To find the biaxial strain in the (001) plane that gives TiFe2Sn (Heusler) a maximum zone-centre phonon frequency without LO shift of 279 cm⁻¹ (within 1 cm⁻¹), I ran UPET 0.3.1 with PET-OMAD-S at several settings. The calculations can only be done at -1.5, -1, -0.5 and 0 %, so those are the values to pick from.

I began with a run at -1 %. It came out at 274 cm⁻¹. The value was too low. With one point I didn't know the direction, so I tried 0 %. That gave 265 cm⁻¹.

A straight line through the last two runs reaches the target at about -1.56 %. The nearest available setting is -1.5 %. It gave 279 cm⁻¹. This lies within the tolerance of the target. The search took three runs.